Calculations with PET-OMAD-S in UPET determine at which strain along [100] under uniaxial stress the mean nearest-neighbour distance of ScInN2 (Pna2_1) comes to 2.1071 Å within 0.0005 Å. The available settings are limited to -2.4, -1.2, 0, +1.2 and +2.4 %.

We start at 0 % and obtain 2.1052 Å. The current value is too low. Since stretching a crystal usually moves its atoms apart, the next run uses +2.4 % and gives 2.1086 Å.

A linear estimate from the last two runs places the target near +1.3 %. We run the closest available setting, +1.2 %, and obtain 2.1068 Å. This satisfies the tolerance, and the search concludes.